## Matching a band gap within crystals that contain germanium

This search goes through 14 crystals that contain germanium until one reaches a band gap of 2.12 eV within 0.10 eV. Calculations use PBEsol+D3(BJ) in SIESTA, one candidate at a time. Structures come from an earlier relaxation with PBE.

Known values of the mean atomic mass for the candidates:

| candidate | mean atomic mass (u) |
|---|---|
| GeSnC2 (P6_3mc) | 54 |
| SrCaGe (Pnma) | 67 |
| Na4SiGeO6 (Cm) | 24 |
| Na4SiGeS5O (Cm) | 31 |
| Si5GeN8 (I-4) | 23 |
| SiGeO4 (P2_1) | 27 |
| Na4SiGeS6 (Cm) | 32 |
| Na4SiGeS4O2 (Cm) | 29 |
| In2SiGeO7 (Cm) | 40 |
| GeO2 (P6_3/mmc) | 35 |
| SiGeO4 (P6_3mc) | 27 |
| Si2GeCO8 (P3) | 22 |
| Na4SiGeSO5 (Cm) | 25 |
| Si3GeO8 (P3m1) | 24 |

The choice of candidate follows a trend seen in earlier results for crystals that contain germanium: a higher mean atomic mass mostly comes with a smaller band gap.

1. We start with SrCaGe. Its band gap comes out as 0.47 eV.
2. The value falls short. In2SiGeO7, with a lower mean atomic mass of 40 u, is tried next and gives 2.06 eV.

This crystal matches the target of 2.12 eV, and the search ends after two runs.